Here is the search for an ionisation energy of 5.985 eV, within 0.100 eV, among 11 films with (11-20) faces. The ionisation energy was calculated for one candidate at a time, with LDA in SIESTA 5.4.2. The crystal structures themselves come from an earlier relaxation with PBE. Here are the band gaps of the candidates, as known from previous calculations:

```
candidate         crystal structure   film  band gap (eV)
AlGa2As3(11-20)                P3m1  6.1 Å            0.3
ScAlO3(11-20)                   R3c  5.1 Å            3.6
MgZnO2(11-20)                  R-3m  4.6 Å            0.2
Al5As2P3(11-20)                 R3m  4.0 Å            2.1
HfSiC2(11-20)                P6_3mc  8.3 Å            1.0
CaHfPN(11-20)                   R3m  7.0 Å            0.8
GaAlN2(11-20)                   R3m  6.3 Å            2.0
ZnGeN2(11-20)                   R3m  9.7 Å            0.3
Al3GaSb4(11-20)                 R3m  8.8 Å            0.8
AlIn2AsP2(11-20)               P3m1  6.2 Å            0.6
ScInO3(11-20)                   R3c  8.2 Å            1.9
```

Earlier results for films with (11-20) faces show that those with a larger band gap mostly have a higher ionisation energy, and I used that to guide the choice. The first candidate was ScAlO3(11-20), with an ionisation energy of 6.703 eV. Being above the target, this pointed towards a smaller band gap, so I took Al5As2P3(11-20) next, with a band gap of 2.1 eV, and got 5.941 eV. So this is the crystal in question, and the search ended after two runs.